# Finding a crystal with a chosen substitution energy among point defects in crystals that contain strontium

Which of these 11 point defects in crystals that contain strontium has a substitution energy of 3.4 eV, within 0.2 eV? I calculate the substitution energy one candidate at a time, with HSE06 in the unnamed plane-wave code. From previous calculations, the candidates have the following changes in volume per atom:

| candidate | crystal structure | defect | change in volume (%) |
|---|---|---|---|
| Sr3Al2O6 | I4/mmm | P-doped, cell of 44 atoms | 4.31 |
| Sr2RuO4 | I4/mmm | N-doped, cell of 35 atoms | 1.65 |
| Sr2ZnSb2 | Ibam | Te-doped, cell of 30 atoms | 0.05 |
| SrTiO3 | I4/mcm | S-doped, cell of 40 atoms | 3.33 |
| SrAgBiSe3 | P2_1/m | Sn-doped, cell of 24 atoms | -0.73 |
| Sr6TaO8 | Fm-3m | Ca-doped, cell of 30 atoms | -1.34 |
| SrSiO3 | cubic perovskite | H-doped, cell of 40 atoms | 1.69 |
| SrSnO3 | Imma | Fe-doped, cell of 30 atoms | -1.97 |
| SrPt2Si | P6_222 | La-doped, cell of 36 atoms | -0.13 |
| SrLu2O4 | Cmcm | In-doped, cell of 28 atoms | 0.28 |
| SrNi2Ge | P6_3/mmc | Ag-doped, cell of 32 atoms | 1.77 |

Earlier results for point defects in crystals that contain strontium show that those with a larger change in volume per atom mostly have a higher substitution energy. I use this to choose candidates. First candidate: Sn-doped SrAgBiSe3. Result: 0.5 eV. That is below the target. Next is N-doped Sr2RuO4, with a larger change in volume per atom of 1.65 %. Result: 3.4 eV. So this is the one, and I stop here.